Calculations with GLLB-SC in GPAW 26.7.0 were run to find the biaxial strain in its plane that brought the minimum direct gap of ZnSnSe2 (single layer) to 2.46 eV within 0.02 eV. Structural relaxation had been done separately, with r2SCAN. The available runs covered 0, +1.2, +2.4 and +3.6 %, and nothing in between or beyond.

At +2.4 %, the initial run yielded 2.24 eV. The first value was below the target. A probe at +3.6 % was made next and yielded 2.01 eV. A linear estimate from the last two results put the target at about +1.3 %. The run was made at +1.2 %, the closest setting, and gave 2.41 eV. The step had not gone far enough. Going on to 0 % gave 2.49 eV. No setting met the tolerance. The target of 2.46 eV lay between the results for the neighbouring settings 0 % and +1.2 %, but neither result was close enough. The closest was 0 %, with 2.49 eV. Linear interpolation between the two put the target at about +0.5 %.